At which share of In replaced by Sc does InCuO2 (R-3m) attain a density of 5.0 g/cm³, within 0.1 g/cm³? The question was addressed by a series of MACE-MPA-0 calculations in MACE 0.3.16. Calculations are available only at 0, 33.3, 66.7 and 100 %.

The search was started at 100 %, where a value of 4.4 g/cm³ was obtained. A value that was too low was obtained with the first run, which used an extreme setting. Settings on one side only are left to be tried. 33.3 % was run next and yielded 5.5 g/cm³.

From a straight line through the last two points, the target is expected at approximately 64 %, so the nearest available setting, 66.7 %, was used next, giving 5.0 g/cm³. The target of 5.0 g/cm³ is thereby met within the tolerance, and the search was stopped.